Using PBE in SIESTA, we look for the pressure that brings the density of states near the Fermi level of Co (fcc) to 1.166 states/eV per atom, within 0.004 states/eV per atom. The set of allowed settings is limited to 0, 5, 10 and 20 GPa.

The first run, at 5 GPa, gives 1.146 states/eV per atom. The result lies too low. One point alone does not show the trend, so we add a run at 10 GPa, which yields 1.127 states/eV per atom. Following a straight line through the last two points, the target should lie near −0.3 GPa. So the next run is at 0 GPa, the closest setting, and gives 1.167 states/eV per atom. This meets the tolerance, and the search finishes.